For Ti4In2CO (P-3m1), the biaxial strain in the (0001) plane is varied until the mean nearest-neighbour distance comes to 2.3009 Å within 0.0004 Å. Runs use Quantum ESPRESSO 7.5 with PBEsol. Each run must use one of the following settings: -1.5, -1, -0.5 and 0 %.

The search starts at -0.5 % with a result of 2.3066 Å. With the value too high, the search moves toward -1 % because stretching a crystal usually moves its atoms apart. That run gives 2.3038 Å. The linear estimate from the last two runs is about -1.52 %. The next run uses the nearest available setting, -1.5 %, and gives 2.3011 Å. This is within the tolerance, so the search ends.